## Tuning the lattice parameter a of Ba3ZrTi2O9 (Pmm2) by changing the pressure

In this example, the question is at which pressure the lattice parameter a of Ba3ZrTi2O9 (Pmm2) reaches 4.0737 Å, within 0.0020 Å. To answer it, we run calculations with PET-OMat-S+D3(BJ) in UPET. For this question, the allowed settings are 0, 1.5, 3 and 6 GPa. A run at any other setting is not possible.

As a first run, we take 0 GPa. This gives 4.0853 Å.

So far the value is too high. Since pressure usually shortens the lattice parameters, the next setting should lie on the side this points to, so we try 1.5 GPa. It gives 4.0738 Å. Here the result matches the target of 4.0737 Å within the tolerance, and the search ends.